For AlGa5Se6 (single layer), we search for the biaxial strain in its plane that brings the band gap to 2.859 eV, allowing a deviation of 0.040 eV. All runs use HSE06@PBE in GPAW. The structures were not relaxed with the same method: that step was done earlier with PBE. Only the following settings are available for runs: -1.5, -0.75, 0, +0.75 and +1.5 %.

At 0 %, the starting point, the result is 2.703 eV.

We are below the target and do not yet know in which direction the value rises, so a second run is made at −1.5 %. It yields 3.066 eV.

The linear estimate from the last two runs is about −0.64 %. The nearest setting we can use is −0.75 %, and it yields 2.885 eV.

That is within the tolerance, and the search is complete.